The share of Cd replaced by Zn at which Cd5HgS6 (Pm) reaches the Poisson's ratio I was after

For Cd5HgS6 (Pm), I searched for the share of Cd replaced by Zn that sets its Poisson's ratio to 0.353, within 0.002, using MACE-MPA-0+D3(BJ) in MACE. The settings available to me were limited to 20, 60, 80 and 100 %.

At 60 %, the result is 0.357. Too high, but a single run does not show which way the value moves. A second run at 100 % gives 0.342. Drawing a straight line through the last two results, I expect the target near 71 %. I ran the closest available setting, 80 %, and got 0.352. With 0.352 at 80 %, I have reached 0.353 within the tolerance, after three runs.